Search for the biaxial strain in the (0001) plane that gives Pb3Se2S (P-3m1) a target mean nearest-neighbour distance

The question is at which biaxial strain in the (0001) plane the mean nearest-neighbour distance of Pb3Se2S (P-3m1) reaches 3.037 Å, within 0.001 Å. Calculations with PET-MAD-S 1.6 in UPET 0.3.1 answer it. The set of accessible settings is limited to -1.5, -0.75, 0, +0.75 and +1.5 %.

The first run is made at 0 %. It gives 3.043 Å. The current value is too high. It is known that stretching a crystal usually moves its atoms apart. The next setting is chosen on that basis. The run uses −0.75 %. It gives 3.037 Å. The target of 3.037 Å is met within the tolerance. The search stops here.